Which of 13 crystals that contain strontium has a minimum direct gap of 0.960 eV, within 0.200 eV? We calculate the minimum direct gap for one candidate at a time with optB88-vdW in SIESTA 5.4.2. The table below shows the formation energy of each candidate, as found in earlier calculations.

```
candidate      structure  formation energy (eV/atom)
NaSrSb      half-Heusler                     −0.9080
BaSr2Sn3O9        P4/mmm                     −2.5193
Sr2NbInO6          Fm-3m                     −2.9239
BaSrTi2O6          Fm-3m                     −3.6015
Sr2ScNbO6          Fm-3m                     −3.5351
SrLiZrNbO6         F-43m                     −3.2182
Sr2ZrSnO6           I4/m                     −3.1301
BaSrF4              R-3m                     −4.4037
SrC2              I4/mmm                     −0.1963
SrO             P6_3/mmc                     −3.1307
Sr3As2              Fdd2                     −1.2526
SrPbF4              R-3m                     −3.5830
Sr2LaNbO6          Fm-3m                     −3.2689
```

Earlier results for crystals that contain strontium link the two properties: a higher formation energy usually means a smaller minimum direct gap. We use this to choose.

The first candidate is SrLiZrNbO6. Its minimum direct gap comes out as 2.283 eV. That is too high. So we take a crystal with a higher formation energy: BaSr2Sn3O9, at −2.5193 eV/atom. It gives 1.004 eV. That matches the target of 0.960 eV. The search ends here.